The goal is the biaxial strain in the (001) plane at which GaInAs2 (P-4m2) has a strain normal to the plane of -0.896 %, to within 0.200 %. Each run uses vdW-DF-C09 in SIESTA. Runs are possible only at -1.5, -0.75, +0.75 and +1.5 %.

We start at -1.5 % and get 1.506 %.

The value so far is too high. Since a crystal that is stretched in a plane usually gets thinner across it, the next setting is +0.75 %. It gives -0.773 %. Close enough to the target of -0.896 %. The search ends after two runs.